# Mg2ZnO3 (I4/mmm): finding the biaxial strain in the (001) plane for a given density

Question: at which biaxial strain in the (001) plane does the density of Mg2ZnO3 (I4/mmm) reach 4.795 g/cm³, within 0.009 g/cm³? Calculations with PBEsol in VASP 6.6.1 answer it. Only the following settings are available: -1.6, -0.8, 0, +0.8 and +1.6 %.

First run: +0.8 %, giving 4.682 g/cm³.

Because stretching a crystal usually lowers its density and the current value is too low, the next setting to try is -0.8 %. This yields 4.774 g/cm³.

Right direction, too short a step. So -1.6 % is next. Result: 4.819 g/cm³.

No setting reaches 4.795 g/cm³ within the tolerance. The two neighbouring settings -1.6 % and -0.8 % give results on either side of it. Of these, -0.8 % is closer, with 4.774 g/cm³. Drawing a straight line between the results gives roughly -1.17 %.